For PbS (rock salt), we search for the share of S replaced by Te that brings the volume per atom to 29.28 Å³, accepting any result within 0.40 Å³. All runs use PET-OMat-S in UPET 0.3.1. Runs are available at 0, 25, 50, 75 and 100 % and at no other settings.

Starting at 0 %, we get a result of 27.05 Å³. With the starting setting at the edge of what is available and its result below the target, the search can only proceed in one direction. It moves to 50 %, where the calculation returns 31.54 Å³. From the last two results, a linear estimate places the target at roughly 25 %. The run at 25 %, the nearest available setting, yields 29.39 Å³. This is within the tolerance, so the search is complete.